**Choice of the strain along [11-20] under uniaxial stress for a given minimum direct gap of WMoSe2S2 (P3m1)**

At which strain along [11-20] under uniaxial stress does the minimum direct gap of WMoSe2S2 (P3m1) reach 1.53 eV, within 0.01 eV? We answer this with LDA calculations in SIESTA 5.4.2. The choice of setting is limited to -1, 0, +1 and +2 %.

We start at +1 %. The result is 1.49 eV.

The value is below the target. To find the direction, we run at -1 % and get 1.57 eV.

From a straight line through the last two points, the target lies at about 0.0 %. The run at 0 % gives 1.53 eV.

This value is within the tolerance of the target. The search took three runs in total.